Choosing the shear strain between [010] and [001] that gives ZnSiN2 (Pna2_1) its target band gap

We seek the shear strain between [010] and [001] at which ZnSiN2 (Pna2_1) has a band gap of 3.17 eV (tolerance 0.01 eV). The band gap is calculated with PBE, using GPAW. The available settings are 0, +2.25, +4.5 and +6.75 %. Runs cannot be performed anywhere else.

We start at 0 % and obtain 3.20 eV. The first run, at the outermost setting, gave a value that is too high. With that, the search can only move in one direction. Next comes +2.25 %, with a result of 3.16 eV. The result agrees with the target of 3.17 eV within the tolerance, so no further runs are needed. By interpolation, the setting for exactly 3.17 eV is about +1.69 %.